# Screening crystals of space group C2/m by formation energy

Which of the 12 crystals of space group C2/m has a formation energy of -1.67 eV/atom, within 0.07 eV/atom, is found by calculating candidates in turn with PBE in the unnamed code.

Known in advance for every candidate: the mean atomic mass.

| candidate | mean atomic mass (u) |
|---|---|
| ZnGeO3 | 37.20 |
| Cs2LaYZn2Te6 | 115.83 |
| Ca4NbSbS8 | 45.10 |
| Cu3AuSn4 | 107.81 |
| ZnCd3O4 | 58.33 |
| CsYZn8 | 74.49 |
| Nb3Ni8 | 68.02 |
| Zn2Cd2SiGeS8 | 50.91 |
| Li2PdO2 | 30.46 |
| Sc4AlN5 | 27.68 |
| FeNi2Mo2 | 73.03 |
| K2AgF4 | 37.44 |

Among crystals of space group C2/m, a higher mean atomic mass has mostly gone with a higher formation energy in earlier results. The search uses this as a guide. The first candidate is Zn2Cd2SiGeS8. Its formation energy comes out at -0.45 eV/atom. Too high. Next is a crystal with a lower mean atomic mass, namely Li2PdO2 (30.46 u), which gives -1.14 eV/atom. Since the value exceeds the target, we move to a lower mean atomic mass and take Sc4AlN5, whose mean atomic mass is 27.68 u. The result is -1.69 eV/atom. This is the crystal that was looked for. The search took three runs.